**The density of HgTe (P6_3/mmc) as a function of pressure**

Goal: a density of 8.03 g/cm³ for HgTe (P6_3/mmc), within 0.02 g/cm³, by choice of pressure. The runs are done with optB86b-vdW in VASP. The choice of settings is limited to 0, 0.5, 1 and 2 GPa.

The search begins at 0.5 GPa, with a result of 7.92 g/cm³.

So far the result is too low. We know that pressure raises the density. This points to 1 GPa as the next setting, which gives 8.03 g/cm³.

This meets the target of 8.03 g/cm³ within the tolerance, and the search stops.